# Choice of biaxial strain in the (010) plane for a target volume per atom in LaYCuO4 (Aem2)

The task in this entry is to find the biaxial strain in the (010) plane at which the volume per atom of LaYCuO4 (Aem2) comes to 13.48 Å³, with a tolerance of 0.03 Å³. I use PBE in VASP. The available settings are limited to -2.4, -1.2, 0, +1.2 and +2.4 %. No other settings can be run.

A first calculation at +2.4 % yields 13.66 Å³. I next try 0 %, because the current value is too high and stretching a crystal usually gives it more volume. The run gives 13.30 Å³.

A linear estimate from the last two runs puts the target near +1.2 %. I run at +1.2 %, the closest available setting, and get 13.48 Å³. The result falls inside the tolerance, and I stop the search at this point.

The following table collects the runs I have described, kept in the order I ran them.

```
strain (%)  volume per atom (Å³)
2.4                        13.66
0                          13.30
1.2                        13.48
```